Which of these 9 crystals that contain aluminium has a mean nearest-neighbour distance of 2.5447 Å, give or take 0.0300 Å? We go through them one by one, computing the mean nearest-neighbour distance with LDA in VASP. We already know the mean atomic mass of all the candidates:

\begin{tabular}{lrr}
\hline
candidate & structure & mean atomic mass (u) \\
\hline
AlB5N6 & P31m & 14 \\
AlIn3O6 & R-3 & 47 \\
La2Al3Pb & Pmm2 & 94 \\
Al2AuPd & Heusler & 89 \\
Sc3AlSi & Pm-3m & 38 \\
MnAl4 & Im-3m & 33 \\
AlGaO3 & R32 & 29 \\
NbAl6Co & C2/m & 39 \\
Al5InPN5 & P3m1 & 29 \\
\hline
\end{tabular}

So, going by earlier results for crystals that contain aluminium, a higher mean atomic mass mostly means a larger mean nearest-neighbour distance, and that is how the candidate is chosen. The first candidate is AlB5N6, with a mean nearest-neighbour distance of 1.5783 Å. The value is too low. The next choice is therefore Al2AuPd, which has a higher mean atomic mass of 89 u, and its result is 2.6675 Å. The result is too high, so a crystal with a lower mean atomic mass comes next: AlIn3O6, with a mean atomic mass of 47 u. It gives 2.0167 Å. Let me sum up where we are. The rule behind the search, together with the results in hand, narrows the mean atomic mass of the crystal we need to the range from 47 u to 89 u. None of the remaining untried candidates sits inside it, so the search stops here. The closest value we saw was 2.6675 Å, and it belongs to Al2AuPd.